Which of 14 crystals that contain silver has a longitudinal speed of sound of 4.5 km/s, within 0.1 km/s? To answer this, the longitudinal speed of sound is calculated with PET-MAD-S 1.6 in UPET for one candidate after another.

The following table gives the volume per atom of the candidates, based on earlier calculations.

```
candidate     structure  volume per atom (Å³)
MgCuAg             Imma                16.545
Mg2GaAgSe4       Pmn2_1                25.672
Ba2Ag2BiSb        P-6m2                32.524
K2AgBr3           P-3m1                31.259
Li4AgBr5           R-3m                21.284
In5Ag4Sn3            Cm                22.879
Zn2AlAgS4         I-42m                20.408
Al5AgWMo         P4/mmm                15.314
LiAgPdH2           Cmcm                10.778
HfAgGe           I4/mmm                17.940
InAg2Au           P-3m1                18.794
AgSbS2             Pnma                24.040
Ag10P2S8ICl3         Cm                22.109
YAgGe             P-62m                20.657
```

Among crystals that contain silver, a larger volume per atom has mostly gone together with a lower longitudinal speed of sound in earlier results, and the search uses this to choose the next candidate. The search begins with K2AgBr3. Its longitudinal speed of sound is 2.9 km/s. This is too low, so the next candidate has a smaller volume per atom: Li4AgBr5, whose volume per atom is 21.284 Å³. It gives 3.6 km/s. Since the value is too low, the next choice is Al5AgWMo, with a smaller volume per atom of 15.314 Å³. The result is 6.1 km/s. A straight line through the last two results puts the target at a volume per atom of about 19.135 Å³. Of the candidates left, InAg2Au comes nearest, at 18.794 Å³, and it gives 3.1 km/s. A linear estimate puts the target at a volume per atom of about 17.170 Å³. Of the remaining crystals, MgCuAg comes closest with 16.545 Å³, and its calculation gives 4.5 km/s. That value is close enough to 4.5 km/s, so this crystal is the one sought, found after five runs.